The question here is simple: which biaxial strain in the (010) plane gives AlGaIn2S6 (Cm) a density of 3.66 g/cm³, to within 0.01 g/cm³? We answer it step by step with PET-MAD-S 1.6 calculations in UPET. Runs are possible at 0, +1, +2 and +3 %, and at no other settings in between or beyond these.

A first run at +1 % returns 3.79 g/cm³. At the moment the value is too high. It helps to recall that stretching a crystal usually lowers its density. Following this, we choose +2 %, and the result is 3.73 g/cm³. Using a linear estimate based on the last two runs, the target should lie at about +3.2 %. We try +3 %, the nearest available setting, which gives 3.66 g/cm³. The result is close enough to the target value of 3.66 g/cm³, so no further runs are needed.